Question: which of 14 crystals that contain germanium has an effective electron mass of 0.669 mₑ, within 0.040 mₑ? The effective electron mass is calculated for one candidate at a time with PBE+U in SIESTA. Prior to the calculations, each structure was relaxed with PBEsol. Known values of the minimum direct gap, from earlier calculations, are as follows.

```
candidate          minimum direct gap (eV)
GeC2O6 (C222)                        4.231
HfGeSn2O8 (Pm)                       2.009
HfGeO4 (Cmmm)                        1.545
ZrGeO4 (P2_1/c)                      2.468
Ti2GeO6 (C222)                       4.107
Zr2GeO6 (C222)                       4.723
HfGeO4 (P-42_1m)                     2.425
ZrGeO4 (Pc)                          3.519
HfSi2GeO8 (Pm)                       3.962
Sr2TiGeO6 (Fm-3m)                    3.033
Mg2GeO4 (P-3m1)                      3.490
Li2WGeO6 (P4/m)                      2.115
Ge2N2O (Imm2)                        3.258
TiGeO4 (P-42_1m)                     1.914
```

For crystals that contain germanium, earlier results link a larger minimum direct gap to a larger effective electron mass in most cases. The choice of candidates follows that trend.

1. Starting with Mg2GeO4 gives an effective electron mass of 0.368 mₑ.
2. Since the result falls short, GeC2O6 is chosen for its larger minimum direct gap of 4.231 eV. Result: 0.885 mₑ.
3. On a linear estimate, the target corresponds to a minimum direct gap of about 3.921 eV. Running HfSi2GeO8, the closest remaining candidate at 3.962 eV, gives 0.666 mₑ.

Since this crystal fits, the search stops after three runs.